**Crystals that contain aluminium: screening by effective hole mass**

This section searches 13 crystals that contain aluminium for one whose effective hole mass is 0.44 mₑ, within 0.01 mₑ. Each candidate is calculated separately with r2SCAN+D3(BJ) in VASP. For each candidate, the band gap has been determined in earlier calculations:

```
candidate	structure	band gap (eV)
Al8Te2Se3S3	Cm	1.45
AlB3P2N2	P2_1/m	1.26
Al4Se3S	Cm	1.57
AlB7As8	Pmm2	0.52
AlTe	C2/m	1.78
ScAlSe3	P3m1	1.77
Al2Ga6Te3Se3S2	Pm	1.23
Al8Te4Se3S	P3m1	1.25
GaAlN2	Cm	3.60
AlIn7Te8	Cm	0.71
GaAlP2	Cm	1.98
Al6Te2Se3S	Cm	1.46
Al8Se5S3	Cm	1.56
```

Previous results for crystals that contain aluminium show band gap and effective hole mass rising together in most cases, those with a larger band gap having a larger effective hole mass. This was used to direct the search.

Starting with Al2Ga6Te3Se3S2, the calculated value is 0.38 mₑ.

Since the result is too low, Al4Se3S is chosen next for its larger band gap of 1.57 eV. Its calculated value is 0.55 mₑ.

From the last two results, a linear estimate gives a band gap of roughly 1.35 eV. The nearest remaining candidate, AlB3P2N2, has 1.26 eV and gives 0.44 mₑ.

This crystal is therefore the one sought.